The workflow calculates the maximum atomic spin moment of 14 films that contain platinum, one at a time. It stops when a result lies within 0.10 μB of 0.95 μB. The calculations use PBE in VASP. For each candidate, the density of states near the Fermi level is already known from earlier calculations. The table shows these values.

```
candidate        crystal structure                     film  DOS within 0.2 eV of the Fermi level (states/eV per atom)
NiPdPt2(100)                     –   9 Å, Ni at the surface                                                       1.83
FePt(10-10)                   R-3m                    3.9 Å                                                       0.98
Fe3Co2Pt(100)                 P2/m                   19.0 Å                                                       0.77
Fe2Co2NiPt(110)             P4/mmm                    6.1 Å                                                       0.94
VPt3(111)               Cu3Au type                    9.1 Å                                                       1.20
FeHgPt2(110)                P4/mmm                    4.1 Å                                                       0.76
Co2Pt3Ir(11-20)                  –   8 Å, Ir at the surface                                                       1.31
CoNi3PtRu(100)                   –  13 Å, Ru at the surface                                                       1.41
Ni3Pt(001)                    C2/m                    8.5 Å                                                       1.72
Ni2AuPt(110)                     –   8 Å, Au at the surface                                                       1.44
Fe3CoPt(0001)                    –   8 Å, Pt at the surface                                                       0.87
Fe2NiPt(110)                  Pmmm                    4.3 Å                                                       1.09
FeNiPtMo(110)                 P4mm                    7.6 Å                                                       0.93
FeNiPt2(110)                P4/mmm                    5.8 Å                                                       1.38
```

For films that contain platinum, earlier results show a trend. Where the density of states near the Fermi level is higher, the maximum atomic spin moment is mostly smaller. The choice of candidates follows this trend.

The search begins with CoNi3PtRu(100), which gives a maximum atomic spin moment of 1.96 μB.

This result is too high. The next candidate therefore has a higher density of states near the Fermi level. It is NiPdPt2(100), with a density of states near the Fermi level of 1.83 states/eV per atom. Its result is 0.96 μB.

This crystal meets the tolerance. The search among candidates is complete.